# Choosing the biaxial strain in the (001) plane that gives InAs (zinc blende) a wanted strain normal to the plane

The task is to find the biaxial strain in the (001) plane that gives InAs (zinc blende) a strain normal to the plane of -2.339 %. The result may differ from the target by 0.200 %. Each run uses PBE+D3 in CP2K. Runs can be carried out at -2, -1, +1 and +2 % and at no other settings.

A first calculation at +1 % yields -1.167 %. The current value is too high. From physics, a crystal that is stretched in a plane usually gets thinner across it. The search therefore moves to +2 %. This run gives -2.320 %. That meets the target of -2.339 %. No further runs are needed.